### Picking one of the crystals that contain arsenic by its maximum zone-centre phonon frequency without LO shift

We have 12 crystals that contain arsenic. We want one with a maximum zone-centre phonon frequency without LO shift of 405.9 cm⁻¹, give or take 10.0 cm⁻¹. Each candidate is calculated separately with PET-OMat-S in UPET.

We already know the bulk modulus for every candidate from earlier calculations. Here they are.

\begin{tabular}{lrr}
\hline
candidate & structure & bulk modulus (GPa) \\
\hline
AlGa3SbAs3 & P3m1 & 53.3 \\
AlGa3Sb2As2 & P3m1 & 49.8 \\
Ti2V2Si4As3P & I4mm & 139.9 \\
Co2Cu2AsP & P4mm & 156.0 \\
Al2AsP & Pmn2\_1 & 74.0 \\
NiSnAs2 & R3m & 65.8 \\
AlGa2As3 & R3 & 61.6 \\
Ga4In2Sb3As3 & P3m1 & 46.6 \\
GaInAs2 & P-4m2 & 51.7 \\
Mg3Fe3As4 & P-43m & 60.1 \\
GaIn2As2N & Imm2 & 65.3 \\
AlIn6As2N5 & R3m & 87.9 \\
\hline
\end{tabular}

Earlier results for crystals that contain arsenic show a trend. Those with a higher bulk modulus mostly have a higher maximum zone-centre phonon frequency without LO shift. We use this to guide our choice. The search starts at Mg3Fe3As4. There the maximum zone-centre phonon frequency without LO shift is 292.3 cm⁻¹. The value lies below the target. The next candidate should have a higher bulk modulus. AlIn6As2N5 has 87.9 GPa, and it gives 530.1 cm⁻¹. A straight line through the last two results puts the target at a bulk modulus of about 73.4 GPa. Of the remaining candidates, Al2AsP comes nearest (74.0 GPa), and it gives 411.8 cm⁻¹. So this crystal matches the target of 405.9 cm⁻¹. We can stop the search now.